**Pressure and the lattice parameter a of C (P6_3/mmc)**

The question addressed here is at which pressure the lattice parameter a of C (P6_3/mmc) comes to 2.4877 Å within 0.0007 Å. Calculations with PBEsol+D3 in GPAW provide the answer. Calculations are available only at the settings 0, 2, 4, 6 and 8 GPa.

The search begins at 8 GPa, where the result is 2.4812 Å.

It is known that pressure usually shortens the lattice parameters. As the result so far is too low, the search moves to 6 GPa, where the value is 2.4846 Å.

By a linear estimate through the last two points, the target lies at about 4.2 GPa. The next run therefore uses 4 GPa and gives 2.4882 Å.

This value lies within the tolerance of the target, so the search stops here.

The runs are summarized below in the sequence in which they were made.

| pressure (GPa) | a (Å) |
|---|---|
| 8 | 2.4812 |
| 6 | 2.4846 |
| 4 | 2.4882 |